Finding the biaxial strain in the (010) plane that sets the volume per atom of Al3Pd5 (Pbam)

Target: a volume per atom of 14.89 Å³ ± 0.04 Å³ for Al3Pd5 (Pbam). Setting varied: biaxial strain in the (010) plane. Method: PET-OMat-S in UPET 0.3.1. Runs are available only at -3, -1.5, 0, +1.5 and +3 %.

At +3 %, the starting point, the result is 15.08 Å³. The last result is too high. Given that stretching a crystal usually gives it more volume, the search continues with +1.5 %. The result there is 14.87 Å³. The value falls inside the tolerance, and the search ends here. By interpolation between runs, a value of exactly 14.89 Å³ corresponds to about +1.64 %.